## Screen of crystals of space group Imm2 by effective electron mass

This section looks for a crystal among 9 crystals of space group Imm2 whose effective electron mass is 0.30 mₑ, within 0.03 mₑ. Candidates are calculated one after another with PBE in VASP. The geometries come from an earlier relaxation with PBEsol. From earlier calculations, the candidates have the following values of the band gap.

```
candidate	band gap (eV)
YSc2In2N5	1.237
LaAl2BiO6	3.015
Al2Ga3Sb3P2	0.385
Ga2B3P5	0.377
ZnCdHgTe3	0.322
Si2Ge3SnN8	2.173
CsRbO2	1.853
AlIn2SbP2	0.360
LaYAl2O6	4.226
```

Among crystals of space group Imm2, a larger band gap has mostly gone with a larger effective electron mass in earlier results, and the search uses this as a guide.

For AlIn2SbP2, the first candidate, the result is 0.07 mₑ.

The result falls short of the target. Moving to a larger band gap, the next candidate is YSc2In2N5 (1.237 eV), which gives 0.85 mₑ.

By a linear estimate from the last two results, the target corresponds to a band gap of about 0.619 eV. Among those left, Al2Ga3Sb3P2 is nearest with 0.385 eV. It gives 0.08 mₑ.

No crystal was found. The search rule, together with the values computed so far, places the wanted band gap between 0.385 eV and 1.237 eV. None of the candidates not yet computed lies in this window. For reference, the nearest result was that of Al2Ga3Sb3P2: 0.08 mₑ.